### Biaxial strain in the (100) plane and the mean nearest-neighbour distance of TaNbCN (P4/mmm)

The question addressed here is at which biaxial strain in the (100) plane the mean nearest-neighbour distance of TaNbCN (P4/mmm) comes to 2.201 Å, allowing a deviation of 0.002 Å. Calculations with r2SCAN, run in VASP 6.6.1, are used to answer it. Runs can be carried out at -2.4, -1.2, 0, +1.2 and +2.4 % and at no other settings.

The initial run is made at 0 % and gives 2.215 Å. The value so far was too high, and since stretching a crystal usually moves its atoms apart, the search moved to −2.4 %, which gave 2.175 Å. Drawing a straight line through the two most recent results puts the target at about −0.8 %. The closest setting that can be used is −1.2 %, which gives 2.202 Å. This meets the target of 2.201 Å within the tolerance, and the search stopped after three runs in total.